### Isotropic strain required for a target band gap in CdSe (wurtzite)

The aim is to find the isotropic strain at which the band gap of CdSe (wurtzite) reaches 0.62 eV, within 0.01 eV. This is determined from PBE calculations in the unnamed plane-wave code. Results can be obtained for -3, -2.4, -1.8, -1.2, -0.6 and 0 %, and for no setting in between or beyond.

A first run at 0 % yields 0.54 eV. Starting from an extreme setting gave a value that is too low. That leaves settings on one side only, and the next run, with −0.6 %, gives 0.58 eV. The last two runs define a straight line that meets the target at about −1.20 %. Running at the nearest available setting, −1.2 %, gives 0.62 eV. This run is within the tolerance. No further settings are tried.

The table below lists all runs described above in the order they were performed.

\begin{tabular}{lr}
\hline
strain (\%) & band gap (eV) \\
\hline
0 & 0.54 \\
-0.6 & 0.58 \\
-1.2 & 0.62 \\
\hline
\end{tabular}